**Finding a crystal with a set density among crystals of four elements**

Of 9 crystals of four elements, we looked for one with a density of 6.30 g/cm³ to within 0.07 g/cm³, calculating the density with r2SCAN+D3(BJ)-ATM in the unnamed plane-wave code for one candidate at a time.

Each candidate's mean atomic mass, known beforehand, is listed here.

```
candidate,structure,mean atomic mass (u)
BaPdS2O,Cmcm,64.77
NbReMoS6,Cm,63.05
Ga2Tl2Se3S,P3m1,102.15
MgZn4S3O2,Imm2,41.40
Nb2PdSe2S4,C2/m,64.27
Ca3Ag3AsP2,P-62m,64.52
AlBPN,P-6m2,20.69
LaTaSi2O8,I-4m2,42.00
Ti2AlCuO6,R3,28.23
```

In earlier results for crystals of four elements, the density was mostly higher when the mean atomic mass was higher. The candidates were chosen with this in mind. First, Ca3Ag3AsP2 was calculated and gave 5.34 g/cm³. This was too low, so the next candidate had a higher mean atomic mass: Ga2Tl2Se3S, at 102.15 u. It gave 6.28 g/cm³. It met the target of 6.30 g/cm³, so no further crystals were examined.